Question: which of 14 crystals with the zinc-blende structure has a density of 6.536 g/cm³, within 0.200 g/cm³? The density is calculated one candidate at a time with PET-OMat-S in UPET 0.3.1.

Candidates with their known mean atomic mass:

| candidate | mean atomic mass (u) |
|---|---|
| MoP | 63 |
| NiN | 36 |
| GaP | 50 |
| BN | 12 |
| PbS | 120 |
| AlAs | 51 |
| InSb | 118 |
| GePb | 140 |
| TaGe | 127 |
| PdSb | 114 |
| MnN | 34 |
| WP | 107 |
| SnC | 65 |
| FeSi | 42 |

In earlier results for crystals with the zinc-blende structure, mean atomic mass and density mostly rise together: a higher mean atomic mass goes with a higher density. The next candidate is chosen on that basis.

1. The first candidate is PdSb. Its density comes out as 6.982 g/cm³.
2. Too high. WP, whose mean atomic mass is 107 u, is lower in mean atomic mass and gives 8.907 g/cm³.
3. The result for WP moved away from the target, against the rule of thumb. Mean atomic mass is not all that counts. The search continues. To bring the value down, GaP is chosen for its lower mean atomic mass (50 u). Result: 4.006 g/cm³.
4. A straight line through the last two results puts the target at a mean atomic mass of about 79 u. Nearest remaining: SnC (65 u), which gives 6.615 g/cm³.

The result is close enough to 6.536 g/cm³, and the search ends with this crystal.